**Al3In3PN5 (P3m1): density controlled by biaxial strain in the (0001) plane**

We look for the biaxial strain in the (0001) plane that brings the density of Al3In3PN5 (P3m1) to 5.08 g/cm³, within 0.01 g/cm³, using PBEsol calculations in VASP. Runs are possible only at the following settings: 0, +0.8, +1.6 and +2.4 %.

Starting at 0 %, the result is 5.19 g/cm³. +1.6 % is chosen next, because the value is too high and stretching a crystal usually lowers its density. It gives 5.12 g/cm³. Drawing a straight line through the last two results puts the target near +2.51 %. The run at +2.4 %, the nearest setting, gives 5.08 g/cm³. That is within the tolerance. The search stops here, after three runs.

In order, the runs were as follows.

| strain (%) | density (g/cm³) |
|---|---|
| 0 | 5.19 |
| 1.6 | 5.12 |
| 2.4 | 5.08 |